Using Tersoff in LAMMPS, I search for the biaxial strain in the (001) plane at which the volume per atom of SiC (I-4m2) equals 10.81 Å³, within 0.03 Å³. I can only run the calculation at the following settings: -2, -1, 0, +1 and +2 %.

A run at 0 % comes first, and it yields 10.68 Å³. My result is too low at this point. Since stretching a crystal usually gives it more volume, the next setting should be +1 %. It gives 10.81 Å³. The result is close enough to the target, so I end the search after two runs.